So here's the problem: of 12 crystals of space group Cm, which one has a maximum zone-centre phonon frequency without LO shift of 256.7 cm⁻¹, to within 20.0 cm⁻¹? We'll compute the maximum zone-centre phonon frequency without LO shift one candidate at a time, with SevenNet-l3i5 in SevenNet. For each candidate the mean atomic mass is already available, as listed below.

| candidate | mean atomic mass (u) |
|---|---|
| Ga2In3Sb3As2 | 99.9 |
| Al7SbAs2P4 | 41.7 |
| Al3Ga2InSb6 | 88.8 |
| Si7Ge3Pb2 | 69.1 |
| Si5Ge6Pb | 65.3 |
| InB4Sb5 | 76.7 |
| Al5Cu2Ag2Rh | 58.1 |
| YScGaN3 | 40.9 |
| Al2GaAsP2 | 43.4 |
| Al2GaInO6 | 33.5 |
| Ga2Co3Sn2 | 79.1 |
| Sc2HfSiO7 | 37.1 |

Among crystals of space group Cm, a higher mean atomic mass has mostly gone with a lower maximum zone-centre phonon frequency without LO shift in earlier results, so we can use the mean atomic mass as a guide. First we calculate Si7Ge3Pb2. The result is 460.6 cm⁻¹. The value is above the target, so we move to Al3Ga2InSb6, with its higher mean atomic mass of 88.8 u. It gives 273.1 cm⁻¹. Since the result is within the tolerance of the target value, this is the crystal we wanted.